### A search over biaxial strain in the (0001) plane for a given elastic constant C12 in SiC (P3m1)

At what biaxial strain in the (0001) plane does the elastic constant C12 of SiC (P3m1) come to 83 GPa, within 2 GPa? Calculations with PBEsol in Quantum ESPRESSO will settle this. It is worth stating the constraint explicitly: the only settings available for runs are -1.5, -0.75, 0, +0.75 and +1.5 %.

Starting at -0.75 %, we find 100 GPa. The value is above the target. With a single point the direction is not yet known, so a second run follows at -1.5 %. It gives 112 GPa. Treating the last two runs as lying on a straight line, the target falls at about +0.31 %. At 0 %, the nearest available setting, we find 88 GPa. Since the change went the right way but not far enough, the next run is at +0.75 %. It gives 76 GPa. Between the neighbouring settings 0 % and +0.75 % the result passes the target of 83 GPa, yet neither run falls within the tolerance. The best we have is 0 %, which gives 88 GPa. If we interpolate linearly, the target corresponds to about +0.31 %.